At which biaxial strain in the (11-20) plane would the volume per atom of InSb (wurtzite) come to 36.040 Å³, within 0.050 Å³? We answered this with PBE runs in the unnamed code. Only the settings -1, -0.5, 0, +0.5 and +1 % were accessible to the calculations.

At 0 %, the first result was 36.528 Å³. So far the value had been too high. As stretching a crystal usually gives it more volume, the search continued at −1 %, where the result was 36.072 Å³. It was within the tolerance, so the search stopped there.